Question: at which biaxial strain in the (0001) plane does the mean nearest-neighbour distance of AlN (wurtzite) reach 1.8863 Å, within 0.0009 Å? Answered with PBEsol calculations in VASP 6.6.1. Runs are limited to -0.5, 0, +0.5 and +1 %.

Initial setting 0 % gives 1.8915 Å. The value so far is too high. Since stretching a crystal usually moves its atoms apart, the next setting is -0.5 %, which gives 1.8858 Å. That lies close enough to the target of 1.8863 Å, and the search stops here after two runs. An interpolation between runs gives about -0.456 % for exactly 1.8863 Å.